At which strain along [11-20] under uniaxial stress does the maximum zone-centre phonon frequency without LO shift of SiS2 (CdI2 type) come to 537.79 cm⁻¹, within 0.40 cm⁻¹? The following runs with rVV10 in the unnamed plane-wave code settle this. The available settings are -1, -0.5, 0, +0.5 and +1 %. Calculations at any other setting cannot be requested.

At 0 %, the first calculation gives 542.03 cm⁻¹. The result lies above the target. A second run at +1 % is needed to find the direction, and it gives 538.00 cm⁻¹. The result is within the tolerance, which ends the search.